The task is to pick out, from 13 crystals of three elements, a crystal whose density is 4.13 g/cm³ within 0.30 g/cm³. Candidates are run one after another with PBEsol in the unnamed plane-wave code. Before starting, the mean atomic mass of each crystal is available, as follows.

| candidate | structure | mean atomic mass (u) |
|---|---|---|
| Hf3GeO8 | P-43m | 61.3 |
| ZnGeP2 | P-4m2 | 50.0 |
| MgHg4Se5 | I-4m2 | 122.2 |
| Al4Sb3P | P-43m | 63.0 |
| ScNbO4 | I4_1/a | 33.6 |
| RbV2O5 | Pmmn | 33.4 |
| CuAg5Sn6 | R-3 | 109.6 |
| Pb2TeSe | Pmmm | 155.2 |
| YGaPt2 | P6_3/mmc | 137.2 |
| LaRh3B | Pm-3m | 91.7 |
| Zn3PbTe4 | P6_3mc | 114.2 |
| MgZn3S4 | P-43m | 43.6 |
| Si3SnO8 | P1 | 27.6 |

In earlier results for crystals of three elements, a higher density was mostly found together with a higher mean atomic mass. This steers the choice.

For MgHg4Se5, taken first, the calculated density is 7.17 g/cm³.

Going to a lower mean atomic mass because the value is too high: LaRh3B, mean atomic mass 91.7 u, result 10.10 g/cm³.

Against the rule of thumb, LaRh3B ends up further from the target. Evidently the mean atomic mass alone does not decide it. Continuing the search. Result above target. Next candidate Si3SnO8, whose mean atomic mass of 27.6 u is lower. It gives 2.42 g/cm³.

A straight line through the last two results puts the target at a mean atomic mass of about 41.9 u. Nearest of those left is MgZn3S4, at 43.6 u, and it gives 3.62 g/cm³.

From a linear estimate the target should lie at a mean atomic mass of about 50.4 u. The nearest candidate still untried is ZnGeP2, at 50.0 u, which gives 4.22 g/cm³.

This crystal meets the target of 4.13 g/cm³. Search ended after five runs.